The question is which biaxial strain in the (001) plane brings the volume per atom of MnSb2S4 (C2/m) to 22.81 Å³, with a tolerance of 0.03 Å³. It is answered with rev-vdW-DF2 calculations in VASP. Results can be obtained for -1.5, -0.75, 0, +0.75 and +1.5 %, and for no setting in between or beyond.

A first run at -1.5 % yields 22.41 Å³. So far the result is too low. It is known that stretching a crystal usually gives it more volume. This points to -0.75 % as the next setting, and it gives 22.53 Å³. From a straight line through the two latest points, the target lies at about +1.00 %. At +0.75 %, the nearest setting, the result is 22.83 Å³. With this result the target of 22.81 Å³ is met within the tolerance, after three runs in total.